We have 12 crystals of three elements and want the one whose effective hole mass is 0.62 mₑ, within 0.10 mₑ. Each candidate gets its own PBEsol+D3(BJ) calculation in GPAW, one after another. All crystal structures had been relaxed with PBEsol before these calculations were run.

Earlier calculations provide the minimum direct gap for all of the candidates, collected in this table:

\begin{tabular}{lr}
\hline
candidate & minimum direct gap (eV) \\
\hline
Si2CO6 (C2) & 6.345 \\
In2Ge2O7 (Fd-3m) & 1.408 \\
Cd4SeS3 (P-43m) & 0.860 \\
KClO3 (P2\_1/m) & 5.405 \\
Al2AsP (Pmn2\_1) & 1.526 \\
Ge2N2O (Imm2) & 3.121 \\
AlGa2As3 (P3m1) & 0.664 \\
Li6MgF8 (Fm-3m) & 8.406 \\
LiInS2 (P3m1) & 0.535 \\
Be4SeS3 (P-43m) & 4.060 \\
CsCu2I3 (Cmcm) & 1.854 \\
RbTlO (P4/nmm) & 1.020 \\
\hline
\end{tabular}

What guides the choice is a trend in earlier results for crystals of three elements: where the minimum direct gap is larger, the effective hole mass is mostly larger too.

First up is Cd4SeS3, which gives 0.23 mₑ.

We're below the target, so we pick In2Ge2O7, whose minimum direct gap of 1.408 eV is larger. That gives 1.76 mₑ.

The linear estimate from the last two results is a minimum direct gap of about 1.000 eV. Of those left, RbTlO is nearest, with 1.020 eV, and it comes out at 0.95 mₑ.

Let me sum up where we are. The rule behind the search, together with the results in hand, narrows the minimum direct gap of the crystal we need to the range from 0.860 eV to 1.020 eV. None of the remaining untried candidates sits inside it, so the search stops here. The closest value we saw was 0.95 mₑ, and it belongs to RbTlO.